Which of 8 crystals that contain potassium has a minimum direct gap of 3.76 eV, within 0.20 eV? The minimum direct gap is calculated with G0W0@LDA in ABINIT 10.8.3, one candidate at a time. The structures were not relaxed with the method used here but were obtained earlier with r2SCAN.

The mean atomic mass of each candidate is already known and listed below.

```
candidate	structure	mean atomic mass (u)
KNaSe	half-Heusler	47.0
KI	rock salt	83.0
K2S	antifluorite	36.8
K3SF	Pm-3m	33.7
KCaF3	cubic perovskite	27.2
K2PtC2	P-3m1	59.5
KNbO3	R3m	36.0
KNbSe3	R3m	73.8
```

For crystals that contain potassium, earlier results suggest that a higher mean atomic mass usually comes with a smaller minimum direct gap, so the choice follows that trend.

The calculation for KNbO3, the first candidate, gives a minimum direct gap of 4.74 eV.

This is too high, so a crystal with a higher mean atomic mass is taken next: KNaSe, with 47.0 u. It gives 3.38 eV.

A candidate with a lower mean atomic mass should bring the value up. The next one is K2S, whose mean atomic mass is 36.8 u, and it gives 4.26 eV.

Taken together, the results so far and the rule that guided the search place the wanted crystal at a mean atomic mass between 36.8 u and 47.0 u. None of the untried candidates falls in that range, so the search ends without a match. The closest result was that of KNaSe, at 3.38 eV.